Using PET-OMAD-S in UPET 0.3.1, we determined the pressure required for the volume per atom of ZrHf2TiO8 (R3m) to equal 10.124 Å³ within 0.010 Å³. Runs are available at 0, 2, 4, 6 and 8 GPa and at no other settings.

At 0 GPa, the initial run gave a value of 10.278 Å³. The current result was too high, and given that pressure lowers the volume per atom, the appropriate next setting was 2 GPa. This run returned 10.201 Å³. A linear estimate based on the last two runs places the target near 4.0 GPa. We therefore calculated at 4 GPa, the closest available setting, and obtained 10.126 Å³. The result is within the tolerance, and no further runs were needed. In total the search took three runs.